Among 9 crystals that contain silver, the aim is to find a crystal with an effective hole mass of 0.62 mₑ, within 0.01 mₑ. Each candidate is calculated in turn, using HISS in the unnamed plane-wave code. These calculations start from structures relaxed in a preceding step with HSE06. For each candidate, the band gap is known from previous calculations. The values are as follows.

```
candidate       structure  band gap (eV)
BeAg2SnS4             I-4          2.662
GaAg2BS4              I-4          3.379
Ag2GeTeS2            Imm2          1.391
Al6Ag2As3PTe4        Fmm2          1.715
Al3AgAsPTe2    I2_12_12_1          1.610
Al3AgAs2Te2         P-4m2          1.821
AgGaS2               P3m1          2.208
Al6Ag2AsP3Te4        Fmm2          1.545
Al3AgP2Te2          P-4m2          1.487
```

For crystals that contain silver, a larger band gap has mostly been found together with a larger effective hole mass in earlier results. The search uses this to decide which candidate to calculate next.

Beginning with Al6Ag2As3PTe4, the workflow obtains an effective hole mass of 0.64 mₑ.

Since the result lies above the target, a crystal with a smaller band gap is taken next: Al3AgAsPTe2, at 1.610 eV, which gives 0.62 mₑ.

Since the result lies within the tolerance around the target of 0.62 mₑ, this crystal is the one sought, and the search is complete.